The biaxial strain in the (0001) plane giving Ga2O3 (R-3c) a band gap of 4.03 eV (within 0.04 eV) is sought. Each run uses HSE06@PBE in GPAW. Relaxation was done separately, with r2SCAN. Runs are available only at -2.4, -1.2, 0, +1.2 and +2.4 %.

Start at -1.2 %. Result: 4.70 eV. Above target, direction unknown from one point. Second run at -2.4 % gives 4.87 eV. A line through the last two results gives about +3.5 %. Nearest setting is +2.4 %, result 4.00 eV. The result is close enough to 4.03 eV. Search ends.

All runs described above, in the order they were made:

```json
[
  {"strain (%)": -1.2, "band gap (eV)": 4.70},
  {"strain (%)": -2.4, "band gap (eV)": 4.87},
  {"strain (%)": 2.4, "band gap (eV)": 4.00}
]
```